### Share of Sn replaced by Ge and the density of SnC (wurtzite)

Calculations with PBEsol in VASP 6.6.1 were used to find at which share of Sn replaced by Ge the density of SnC (wurtzite) came to 6.639 g/cm³, within 0.050 g/cm³. Runs were possible only at 0, 16.7, 50, 83.3 and 100 %.

At 83.3 %, the first result was 6.142 g/cm³.

The result lay below the target, and a second point was needed to find the direction. At 50 % the value was 6.496 g/cm³.

This moved toward the target without reaching it, so the search continued in the same direction to 0 %, which gave 6.824 g/cm³.

From the last two runs, a linear estimate placed the target near 28 %. The closest setting that could be used was 16.7 %, where the value was 6.734 g/cm³.

The search ended without a match. Settings 16.7 % and 50 % are neighbours, and their results bracketed 6.639 g/cm³, yet both fell outside the tolerance. 16.7 % came closest at 6.734 g/cm³, and linear interpolation placed the target near 30 %.